Which of 9 crystals of space group P2_1/c has a minimum optical phonon frequency of 123 cm⁻¹, within 4 cm⁻¹? The minimum optical phonon frequency is calculated with PET-OMAD-S in UPET 0.3.1, one candidate at a time.

Earlier calculations provide the bulk modulus for every candidate, as listed in the table.

| candidate | bulk modulus (GPa) |
|---|---|
| MgBeSe4 | 65 |
| OsP4 | 162 |
| OsAsS | 168 |
| Pt5Te4 | 127 |
| TaInSe2S2 | 76 |
| LiScTe4 | 33 |
| TiO2 | 199 |
| FeAsS | 149 |
| MgBeS4 | 77 |

In earlier results for crystals of space group P2_1/c, a higher minimum optical phonon frequency is mostly found together with a higher bulk modulus. This helps in picking the next candidate.

For the first candidate, MgBeSe4, the calculated minimum optical phonon frequency is 85 cm⁻¹. The result lies below the target. The next candidate therefore has a higher bulk modulus: Pt5Te4, at 127 GPa, which gives 45 cm⁻¹. The rule of thumb does not hold for Pt5Te4, whose result moved away from the target. Other factors besides the bulk modulus play a part, and the search goes on. With the value too low, a candidate with a higher bulk modulus follows. OsAsS, whose bulk modulus is 168 GPa, gives 123 cm⁻¹. This matches the target of 123 cm⁻¹, so the search stops with this crystal.